The strain along [111] under uniaxial stress at which the mean nearest-neighbour distance of EuS (rock salt) reaches 2.928 Å, within 0.001 Å, is sought by calculations with PET-OMat-S in UPET. Calculations can be carried out at -1.6, -0.8, 0, +0.8 and +1.6 % and at no other settings.

At 0 %, a value of 2.935 Å is obtained in the first run. The value obtained so far is too high. Since stretching a crystal usually moves its atoms apart, −1.6 % was run next, and 2.928 Å was obtained. The tolerance is met, and the search is concluded after two runs.